## Which of the antimony-doped crystals has the change in volume per atom we want

Which of 10 antimony-doped crystals has a change in volume per atom of 1.05 %, within 0.10 %? To find out, we run PBEsol calculations in the unnamed code, one candidate per run.

Here is the distance to the site's neighbours for every candidate, taken from earlier calculations:

```
candidate   crystal structure                      defect  mean distance to neighbours (Å)
LiInSe2              I4_1/amd  Sb-doped, cell of 32 atoms                             2.94
SnPb4TeSe4                 Cm  Sb-doped, cell of 30 atoms                             2.92
Fe                        bcc  Sb-doped, cell of 32 atoms                             2.53
W                         bcc  Sb-doped, cell of 32 atoms                             2.80
NbN                 NiAs type  Sb-doped, cell of 36 atoms                             2.36
FeCo                CsCl type  Sb-doped, cell of 32 atoms                             2.52
VMoN2                   P-6m2  Sb-doped, cell of 36 atoms                             2.25
SiGe2Sn                  P3m1  Sb-doped, cell of 32 atoms                             2.67
Ni3Si              Cu3Au type  Sb-doped, cell of 32 atoms                             2.54
Pb2TeSe                  C2/m  Sb-doped, cell of 36 atoms                             3.01
```

So for antimony-doped crystals, earlier results say the distance to the site's neighbours and the change in volume per atom mostly move in opposite directions. A larger distance to the site's neighbours tends to mean a smaller change in volume per atom, and we pick on that basis.

1. The first candidate is Sb-doped VMoN2, and it gives 3.43 %.
2. The result exceeds the target, and the search turns to a larger distance to the site's neighbours. The choice is Sb-doped SiGe2Sn, at 2.67 Å, which yields 2.29 %.
3. The value is too high. A crystal with a larger distance to the site's neighbours is taken next, Sb-doped SnPb4TeSe4 (2.92 Å), and gives −0.67 %.
4. Taking a straight line through the last two results, the target lands at a distance to the site's neighbours near 2.77 Å, so we try Sb-doped W, at 2.80 Å, and get 0.71 %.

Between 2.67 Å and 2.80 Å: that's the distance to the site's neighbours the wanted crystal should have, judging by the results and the rule we followed. Unfortunately, none of the untried candidates has a distance to the site's neighbours in that interval, so there's nothing left to pick. Of the four runs we made, the one that got nearest was for Sb-doped W, at 0.71 %.